Calculations with PET-OMAD-S in UPET are used to identify which of 11 crystals of space group P-3m1 has a volume per atom of 12.81 Å³, to within 0.60 Å³. They are done one candidate at a time.

The candidates and their known mean atomic mass are as follows.

| candidate | mean atomic mass (u) |
|---|---|
| Co2PdSi6 | 44 |
| Sr2MgH6 | 23 |
| GeSn2Te2Se | 107 |
| IrMo | 144 |
| Cs2AlCuCl6 | 57 |
| AlNi2 | 48 |
| Li5In4 | 55 |
| Al2CuRu3 | 70 |
| ZrMoN2 | 54 |
| In2BSb3 | 101 |
| SiSn | 73 |

Since earlier results for crystals of space group P-3m1 show that a higher mean atomic mass mostly comes with a larger volume per atom, the candidates are chosen with this in mind. For ZrMoN2, taken first, the result is 10.83 Å³. The value is below the target, which points to a higher mean atomic mass. Accordingly, Al2CuRu3 (mean atomic mass 70 u) is calculated and gives 12.91 Å³. Since this is within the tolerance, this crystal is the one that was looked for.